## Matching a target mean nearest-neighbour distance within a set of crystals that contain tellurium

Here the search is over 17 crystals that contain tellurium for a mean nearest-neighbour distance of 2.47 Å, allowing 0.02 Å. The calculations are done one at a time with PBE+D3(BJ) in GPAW 26.7.0. The mean atomic mass is already known for every candidate, as listed below.

| candidate | structure | mean atomic mass (u) |
|---|---|---|
| Sb2As2Te5Se | Pm | 111.0 |
| ZrWTe2Se2 | P2/m | 114.7 |
| V2TeSe2S | P3m1 | 69.9 |
| W3MoTe2Se4S2 | Pm | 106.9 |
| BiSb3Te3SeS2 | Cm | 110.0 |
| NaGaTeSe | P6_3mc | 74.8 |
| Hf2TeSe3 | P-3m1 | 120.2 |
| HgPbTeSe | P6_3mc | 153.6 |
| Hf3Ti2Te10 | P-3m1 | 127.1 |
| WMoTe4 | Pmn2_1 | 131.7 |
| WMo3Te7Se | Pm | 120.3 |
| BiSbTe4 | P-6m2 | 140.2 |
| AlIn3TeSe3 | P3m1 | 92.0 |
| NbTe2 | P6_3/mmc | 116.0 |
| TaMoTe3S | P3m1 | 115.3 |
| Ta3ReTe4S4 | Pm | 114.0 |
| ScAuTeS | R3m | 100.4 |

In crystals that contain tellurium, the mean atomic mass and mean nearest-neighbour distance have tended to move together in earlier results: a higher mean atomic mass mostly means a larger mean nearest-neighbour distance. That guides the search.

1. First up is AlIn3TeSe3, and its mean nearest-neighbour distance is 2.64 Å.
2. That is too high, so the next candidate should have a lower mean atomic mass: V2TeSe2S, with 69.9 u. It gives 2.47 Å.

That does it: V2TeSe2S gives 2.47 Å, close enough to 2.47 Å. The search took two runs.